Adjusting strain along [110] under uniaxial stress to reach a set volume per atom for Sr3SnO (Pm-3m)

Runs with PBE+D3(BJ) in CP2K 2026.2 are used to locate the strain along [110] under uniaxial stress at which the volume per atom of Sr3SnO (Pm-3m) equals 26.937 Å³, within 0.030 Å³. The calculations can be done at -3, -2, -1 and 0 % and at no other settings.

Run 1, at -3 %, gives 26.404 Å³.

The value is too low. Stretching a crystal usually gives it more volume, so the search moves to -2 %, which gives 26.577 Å³.

A straight line through the last two runs reaches the target at about +0.1 %. Nearest available setting 0 %: 26.923 Å³.

That meets the target 26.937 Å³ within tolerance. Search stopped after three runs.